**A hunt through crystals of four elements for a given effective hole mass**

This search runs through 13 crystals of four elements, one PBE calculation in VASP at a time, until an effective hole mass of 2.25 mₑ, within 0.08 mₑ, turns up. Each candidate's band gap comes from earlier calculations and appears in the table below.

```
candidate          band gap (eV)
Li2ZrWO6 (R3)              3.144
Zr2Pt2SiGe (R3m)           1.253
Mg2Cd6Se5S3 (Cm)           0.923
ZrHfPb2O6 (I4mm)           2.253
Y2ZrHgO6 (P2_1/c)          2.396
AlGa2In3N6 (P31m)          0.476
LiYSO (P3m1)               2.234
MgZn2CdSe4 (P3m1)          0.895
MgPb2Se2S (P-3m1)          0.612
Zr2TiSiO8 (Cmm2)           2.152
ZnBeCd2Se4 (Pm)            0.919
Mn2ZnCdS4 (Pm)             0.543
Y2Hf2InN5 (R-3m)           0.647
```

The search draws on a trend in earlier results for crystals of four elements. Those with a larger band gap mostly show a larger effective hole mass.

Mg2Cd6Se5S3 goes first, with an effective hole mass of 0.34 mₑ. The result falls short. The next candidate, Y2ZrHgO6, has a larger band gap of 2.396 eV and yields 1.61 mₑ. A linear estimate from the last two results points to a band gap near 3.138 eV. The closest candidate left is Li2ZrWO6, at 3.144 eV, which yields 2.24 mₑ. The result meets the target of 2.25 mₑ, so this crystal is the answer.